## Finding the biaxial strain in the (001) plane that gives GeSnSe4 (I-4) a chosen band gap

Our task is to find the biaxial strain in the (001) plane for which the band gap of GeSnSe4 (I-4) comes to 2.37 eV, allowing a deviation of 0.01 eV. The calculations are done with GLLB-SC in GPAW. Before these calculations, the structures had been relaxed with another method, PBEsol. The calculations can only be run at the following settings: -0.8, 0, +0.8 and +1.6 %.

The first run, at 0 %, gives 2.29 eV. The value is below the target. With only one point we cannot yet say in which direction to move, so we try -0.8 % next and get 2.24 eV.

Assuming the result changes linearly through the last two runs, the target lies at about +1.28 %. Using the nearest possible setting, +1.6 %, we obtain 2.37 eV. The value is within the tolerance, which completes the search after three runs.